Here we have 13 crystals that contain carbon, and we want the one whose maximum zone-centre phonon frequency without LO shift is 955 cm⁻¹, give or take 40 cm⁻¹. The maximum zone-centre phonon frequency without LO shift of each candidate gets calculated with rev-vdW-DF2 in VASP, one after the other.

The table below lists the mean nearest-neighbour distance of each candidate, known from earlier calculations.

```
candidate         mean nearest-neighbour distance (Å)
SiCO4 (Cmmm)                                    1.635
GeC (P6_3/mmc)                                  1.867
Al2TlAsC (P4mm)                                 2.273
B2SeC (P3m1)                                    1.748
Al2TlPC (P4mm)                                  2.244
SrSnCO (P3m1)                                   2.209
GePbC2 (P-6m2)                                  2.039
AgC12 (P6/mmm)                                  1.575
TiSiC2 (P-6m2)                                  1.917
CO (P2_13)                                      1.142
Nb2C (CdI2 type)                                2.193
SiGe2C (P-6m2)                                  2.130
Ta3AlC (Pm-3m)                                  2.314
```

So for crystals that contain carbon, earlier results say the mean nearest-neighbour distance and the maximum zone-centre phonon frequency without LO shift mostly move in opposite directions. A larger mean nearest-neighbour distance tends to mean a lower maximum zone-centre phonon frequency without LO shift, and we pick on that basis.

First up is AgC12, at 1566 cm⁻¹. The result exceeds the target, and the search turns to a larger mean nearest-neighbour distance. The choice is GePbC2, at 2.039 Å, which yields 761 cm⁻¹. A linear estimate from the last two results suggests a mean nearest-neighbour distance of roughly 1.927 Å. The nearest remaining candidate is TiSiC2, with 1.917 Å, and it gives 783 cm⁻¹. This undershoots. The search turns to B2SeC, whose mean nearest-neighbour distance is smaller at 1.748 Å. The result is 952 cm⁻¹. Here we have it: this crystal is the one we wanted.